Out of 8 crystals of space group R3c that contain oxygen, the goal is one with a density of 6.14 g/cm³, within 0.09 g/cm³. Candidates are calculated one after another with SevenNet-0 in SevenNet 0.13.0. The mean atomic mass is already known for every candidate, as listed below.

```
candidate  mean atomic mass (u)
TiFeO3                       30
ZnSnO3                       46
ZnGeO3                       37
GdGaO3                       55
AlBiO3                       57
LiTaO3                       47
ZnSiO3                       28
CdSnO3                       56
```

Earlier results for crystals of space group R3c that contain oxygen show that those with a higher mean atomic mass mostly have a higher density. That is a useful guide when choosing the next candidate.

Starting with AlBiO3, the result is 8.32 g/cm³. We are above the target, so I chose ZnGeO3, which has a lower mean atomic mass (37 u). The calculation gives 6.19 g/cm³. So this crystal is the one, found after two runs.